For AlGa2In2As5 (Imm2), the volume per atom is to be brought to 24.99 Å³, within 0.04 Å³, by varying the biaxial strain in the (001) plane. Calculations with PET-MAD-S 1.6 in UPET 0.3.1 supply the values. Calculations are available only at 0, +1.2, +2.4 and +3.6 %.

The search begins at +2.4 %, which gives 25.58 Å³. It is established that stretching a crystal usually gives it more volume. With the value so far too high, the search continues at 0 %. The result is 25.00 Å³. This is within the tolerance, and the search ends.